For W3MoO12 (Pmmm), we look for the biaxial strain in the (010) plane at which the density comes to 6.000 g/cm³, allowing a deviation of 0.010 g/cm³. Each run uses vdW-DF in SIESTA. Calculations are available only at the following settings: -1.6, -0.8, 0, +0.8 and +1.6 %.

The first run, at 0 %, gives 6.119 g/cm³. The value so far is too high. Because stretching a crystal usually lowers its density, the next setting should lie on the side this indicates, so we try +0.8 %. It gives 6.061 g/cm³.

Fitting a straight line to the last two results puts the target at roughly +1.64 %. Running at +1.6 %, the nearest setting, gives 6.002 g/cm³. Since this result is within the tolerance of the target, no further run is needed.